At which thickness of a hydrogen-capped film with (100) faces does SiGe2Sn (Pmn2_1) have a minimum direct gap of 1.923 eV? A deviation of up to 0.050 eV is accepted. The search uses PBEsol calculations run in VASP 6.6.1. No runs can be made at settings other than 4.1, 6.2, 8.2 and 10.3 Å.

A first run at 8.2 Å gives 1.062 eV.

This is below the target. A second point is needed to see the trend. It is taken at 4.1 Å and gives 1.910 eV.

This value is within the tolerance around the target of 1.923 eV. The search is complete after two runs.